The pressure that gives BiSbO4 (P-4m2) a chosen lattice parameter c

The question here is at which pressure the lattice parameter c of BiSbO4 (P-4m2) reaches 5.6153 Å, within 0.0100 Å. It is answered with PBE calculations in GPAW. For this question the available runs cover 0, 4, 8 and 12 GPa only.

The first run, at 0 GPa, gives 5.8885 Å. The value so far is too high, and since pressure usually shortens the lattice parameters, the next setting to try is 8 GPa, which gives 5.6815 Å. By a linear estimate from the last two runs, the target should lie near 10.6 GPa. Using the closest available setting, 12 GPa, gives 5.6151 Å. With this the result falls inside the tolerance, so no further runs are needed.